**Which of the crystals that contain tin has the wanted Young's modulus**

The task here is to find, among 9 crystals that contain tin, a crystal whose Young's modulus is 47.06 GPa within 2.00 GPa. Each candidate is calculated in turn with PET-OMat-S+D3(BJ) in UPET 0.3.1. The following table gives the volume per atom for each candidate. All values come from earlier calculations.

| candidate | volume per atom (Å³) |
|---|---|
| ZnSnS3 (R-3) | 20.963 |
| Cd4SnS6 (Cc) | 24.389 |
| ZrSn4S10 (P-3m1) | 22.447 |
| Cd2GeSnP4 (P1) | 23.844 |
| ZrHfSn2Se4S4 (C2/m) | 23.777 |
| Mg2SiSnN4 (Pc) | 12.200 |
| Cs2SnPbBr6 (P4/m) | 39.479 |
| ZrSnS4 (P2/m) | 22.306 |
| Si2Ge3Sn (Imm2) | 23.480 |

The search is guided by a trend seen in earlier results for crystals that contain tin, namely that those with a larger volume per atom mostly have a lower Young's modulus.

We begin with Cs2SnPbBr6, whose Young's modulus comes out at 20.56 GPa. This is too low, so the next candidate should have a smaller volume per atom. We take Cd4SnS6, with a volume per atom of 24.389 Å³, and obtain 46.41 GPa. Since the result falls within the tolerance, the search ends with this crystal.